**Finding the pressure that gives W3MoSe3S5 (Pm) a set lattice parameter c**

Find, with rev-vdW-DF2 in VASP, the pressure that gives W3MoSe3S5 (Pm) a lattice parameter c of 12.396 Å within 0.040 Å. Runs are possible only at 0, 2, 4, 6 and 8 GPa.

The run at 6 GPa comes out at 12.015 Å. The current value is too low. As pressure usually shortens the lattice parameters, 4 GPa is the setting to try next. It gives 12.176 Å. Drawing a straight line through the last two results gives roughly 1.3 GPa. The closest setting, 2 GPa, yields 12.394 Å. This meets the target: 2 GPa gives 12.394 Å, after three runs.

In order, the runs were as follows.

\begin{tabular}{lr}
\hline
pressure (GPa) & c (Å) \\
\hline
6 & 12.015 \\
4 & 12.176 \\
2 & 12.394 \\
\hline
\end{tabular}